Screening films with (11-20) faces for a given surface energy

Problem: which of 13 films with (11-20) faces has a surface energy of 0.8 J/m² within 0.1 J/m²? The surface energy is calculated one candidate at a time with PBEsol in VASP 6.6.1.

For each candidate, the mean nearest-neighbour distance is available from earlier calculations. The values are these:

```
candidate        crystal structure    film  mean nearest-neighbour distance (Å)
MnCdTe2(11-20)                P3m1   9.0 Å                                 2.69
Ti2CN(11-20)                  R-3m   9.0 Å                                 2.05
MgBC(11-20)                  P-6m2   8.5 Å                                 1.86
ZnSiSbAs(11-20)                R3m   8.2 Å                                 2.40
Al3Co(11-20)                  R-3m   4.2 Å                                 2.46
Al2SbAs(11-20)                P3m1   8.4 Å                                 2.49
AlAs(11-20)               wurtzite  12.0 Å                                 2.44
AlInO3(11-20)                  R3m   6.5 Å                                 1.88
Pb2SeS(11-20)                 R-3m   4.3 Å                                 2.73
GaInSbP(11-20)                 R3m   8.4 Å                                 2.50
SnPbTeSe(11-20)                R3m   4.4 Å                                 2.81
Ga5As3P2(11-20)                R3m   5.9 Å                                 2.39
LiNbO3(11-20)                  R3c  10.3 Å                                 1.88
```

The choice is guided by earlier results for films with (11-20) faces, in which a larger mean nearest-neighbour distance was mostly accompanied by a lower surface energy.

The first run, on LiNbO3(11-20), yields 1.1 J/m². The result exceeds the target. The next candidate has a larger mean nearest-neighbour distance: Ti2CN(11-20) (2.05 Å), giving 3.5 J/m². The result for Ti2CN(11-20) runs counter to the expected trend and moves away from the target, which shows that more than the mean nearest-neighbour distance is involved. Further candidates are calculated. Since the value lies above the target, SnPbTeSe(11-20) is chosen for its larger mean nearest-neighbour distance of 2.81 Å. It yields 0.3 J/m². A straight line through the last two results puts the target at a mean nearest-neighbour distance of about 2.69 Å. Of the crystals left, MnCdTe2(11-20) comes nearest, with 2.69 Å, and gives 0.3 J/m². Too low. Next: GaInSbP(11-20), with a smaller mean nearest-neighbour distance (2.50 Å). Result: 0.3 J/m². The result falls short of the target. The next candidate has a smaller mean nearest-neighbour distance: Ga5As3P2(11-20) (2.39 Å), giving 0.8 J/m². Ga5As3P2(11-20) meets the target with 0.8 J/m².